# The biaxial strain in the (100) plane required for a set minimum direct gap in Mg2SiSnN4 (I-4)

The task is to determine the biaxial strain in the (100) plane that brings the minimum direct gap of Mg2SiSnN4 (I-4) to 2.299 eV, allowing a deviation of 0.020 eV. Each run is a PBE calculation in GPAW 26.7.0. Consider only -1.5, -0.75, 0, +0.75 and +1.5 %, since runs at any other setting are not possible here.

The first run, at -1.5 %, gives 2.363 eV. The first value is too high, and it was obtained at an end of the range. Only one direction is left. Setting -0.75 % gives 2.349 eV. A linear estimate based on the last two runs gives about +1.93 %. At +1.5 %, the nearest available setting, the result is 2.174 eV. From the last two runs, a linear estimate gives -0.11 %. The run at the nearest setting, 0 %, yields 2.333 eV. The target lies between the results at 0 % and +1.5 %. The next run is therefore at +0.75 %, between them. It gives 2.252 eV. The settings 0 % and +0.75 % are neighbours, and the target 2.299 eV lies between their results, but neither result is within the tolerance. The closer of the two is 0 %, with 2.333 eV. Linear interpolation between the two results reaches the target at about +0.31 %.

The runs described above are listed below in the order in which they were made.

```
strain (%),minimum direct gap (eV)
-1.5,2.363
-0.75,2.349
1.5,2.174
0,2.333
0.75,2.252
```